Using PBEsol in the unnamed plane-wave code, candidates from 9 films with (11-20) faces are calculated in turn to find an ionisation energy of 4.525 eV, within 0.100 eV.

Band gap of each candidate, from earlier calculations:

```
candidate         crystal structure                    film  band gap (eV)
MgCdS2(11-20)                  P3m1                   6.1 Å          2.575
Ga4InAs5(11-20)                 R3m                   6.1 Å          0.219
MgCdTe2(11-20)                 P3m1                  11.4 Å          1.923
Y3AlN4(11-20)                  R-3m                   5.0 Å          0.235
AlAgS2(11-20)                  P3m1                  12.2 Å          1.489
ScAl2B3N6(11-20)                  –  8 Å, Sc at the surface          1.917
ZnSiO3(11-20)                   R-3                   4.8 Å          2.817
Cd2TeSe(11-20)                 P3m1                   6.7 Å          1.720
Ga3As2P(11-20)                 P3m1                   9.9 Å          0.724
```

The choice follows earlier results for films with (11-20) faces: those with a larger band gap mostly have a higher ionisation energy as well.

The search begins with ScAl2B3N6(11-20), whose ionisation energy is 3.205 eV. Since the value is too low, ZnSiO3(11-20) is tried next for its larger band gap of 2.817 eV. It gives 6.959 eV. Linear estimate from the last two results: a band gap of about 2.233 eV. Next is MgCdTe2(11-20) (1.923 eV), the closest left, with 5.597 eV. Search closed without a match. The results so far and the search rule put the wanted band gap between 1.917 eV and 1.923 eV, but no untried candidate falls in that range. Closest: MgCdTe2(11-20), at 5.597 eV.